# Tuning the band gap of InI (Cmcm) by pressure

This exercise finds the pressure giving InI (Cmcm) a band gap of 0.21 eV, within 0.02 eV. All runs are LDA calculations in GPAW 26.7.0. Only the settings 0, 1, 2, 3 and 4 GPa are available for runs.

A first run at 0 GPa returns 0.66 eV. The first result, taken at an end of the range, was too high. This leaves only one direction open. Running with 1 GPa gives 0.52 eV.

The last two runs define a line that meets the target near 3.2 GPa. Running at 3 GPa, the nearest setting, gives 0.31 eV. From the last two runs, a linear estimate gives roughly 4.0 GPa. The nearest setting is 4 GPa, with a result of 0.21 eV. The value is close enough to the target, so the search ends after four runs.